### Biaxial strain in the (010) plane needed for a given density in Y2GeSnO7 (Cm)

The question here is at which biaxial strain in the (010) plane the density of Y2GeSnO7 (Cm) reaches 4.773 g/cm³, within 0.005 g/cm³. It is answered with PET-OMat-S calculations in UPET. For this question the available runs cover -2.25, -1.5, -0.75 and 0 % only.

The search begins at 0 %, where the result is 4.739 g/cm³. Given that stretching a crystal usually lowers its density, a result that is too low calls for a move toward −0.75 %. The run there gives 4.771 g/cm³. With this the result falls inside the tolerance, so no further runs are needed.